# Which of the crystals of space group I-42d has the wanted density

Among 13 crystals of space group I-42d, we look for one whose density is 4.035 g/cm³, allowing 0.100 g/cm³. Each candidate's density is calculated in turn using r2SCAN in GPAW. Each candidate's mean atomic mass is known already. These values are listed below.

```
candidate	mean atomic mass (u)
TlCuSe2	106.47
ZnCdSe2	83.93
SiPbAs2	96.28
ZnGeP2	49.99
ZnPbP2	83.63
GaAgTe2	108.20
SiSnP2	52.19
CdSnAs2	95.24
GeS2	45.58
SiPbP2	74.31
GaAuS2	82.70
ZnSiAs2	60.83
InAgSe2	95.16
```

To decide which candidate to try, we rely on earlier results for crystals of space group I-42d, in which those with a higher mean atomic mass mostly also have a higher density.

GaAgTe2 is calculated first, and its density is 5.888 g/cm³. That is too high, so the next candidate should have a lower mean atomic mass: SiPbP2, with 74.31 u, which gives 5.438 g/cm³. The value is too high. A lower mean atomic mass should help, so we take GeS2, whose mean atomic mass is 45.58 u, and obtain 3.134 g/cm³. Taking the last two results as points on a straight line places the target at a mean atomic mass near 56.82 u. With 60.83 u, ZnSiAs2 is the nearest remaining candidate. It gives 4.708 g/cm³. A linear estimate based on the last two results gives a mean atomic mass of about 54.31 u, and SiSnP2, with 52.19 u, is closest among the remaining candidates. Its result is 3.991 g/cm³. This is the crystal we were looking for, so the search ends here after five runs.